Which of the crystals that contain niobium meets a target formation energy

This search uses LDA in SIESTA to calculate the formation energy of 13 crystals that contain niobium, one at a time, until one comes to -0.42 eV/atom within 0.09 eV/atom.

Earlier calculations already give the mean nearest-neighbour distance of each candidate:

\begin{tabular}{lrr}
\hline
candidate & structure & mean nearest-neighbour distance (Å) \\
\hline
TaNbP2 & Imm2 & 2.501 \\
Nb2O5 & Pmm2 & 1.915 \\
NbW4 & C2/m & 2.710 \\
HfNbC2 & P4/mmm & 2.243 \\
Nb6AlAs & Pm-3 & 2.619 \\
NbGeSnC & R3m & 2.252 \\
NbAl3 & I4/mmm & 2.681 \\
NbPbO3 & cubic perovskite & 2.175 \\
NbNiPt & Imm2 & 2.652 \\
Cs2NbSbO6 & Fm-3m & 2.194 \\
NbPBr & P-6m2 & 2.568 \\
Nb3WC4 & Pm-3m & 2.202 \\
TiNbIr2O8 & Imm2 & 1.933 \\
\hline
\end{tabular}

The choice is guided by a trend seen earlier for crystals that contain niobium: those with a larger mean nearest-neighbour distance tend to have a higher formation energy.

The first candidate is Cs2NbSbO6, with a formation energy of -2.24 eV/atom. Since the value falls short, we turn to NbNiPt, with a larger mean nearest-neighbour distance of 2.652 Å. The result is -0.53 eV/atom. By a straight line through the two latest points, the target corresponds to a mean nearest-neighbour distance of about 2.681 Å. We pick NbAl3, at 2.681 Å, and get -0.44 eV/atom. This crystal fits the target, and the search ends here.